The question is at which biaxial strain in the (001) plane the strain normal to the plane of Si4Ge5Pb (I-4m2) reaches -1.400 %, within 0.200 %. Calculations with PBE in the unnamed code answer it. The permitted settings are -2, -1, +1 and +2 %. Runs at other settings are not possible.

Run one is at -2 %. It gives 1.674 %. The result up to now is too high. The relevant fact is that a crystal that is stretched in a plane usually gets thinner across it. This points toward +1 %. At +1 % the value is -0.764 %. By a linear estimate, the target lies near +1.8 %. The next run uses +2 %, which is nearest. It gives -1.521 %. This is close enough to the target. No further runs are needed.